Tuning the volume per atom of AlGa4N5 (I-4m2) by biaxial strain in the (100) plane

Calculations with SevenNet-l3i5 in SevenNet were used to determine the biaxial strain in the (100) plane for which AlGa4N5 (I-4m2) reaches a volume per atom of 11.269 Å³, within 0.020 Å³. The available runs are restricted to -1.5, -0.75, 0, +0.75 and +1.5 %, and intermediate settings were not computed.

At 0 %, the starting point, the result is 11.516 Å³. So far the result is too high. Because stretching a crystal usually gives it more volume, the search continued with -1.5 % and obtained 11.277 Å³. That is close enough to the target, 11.269 Å³, and the search stops here after two runs.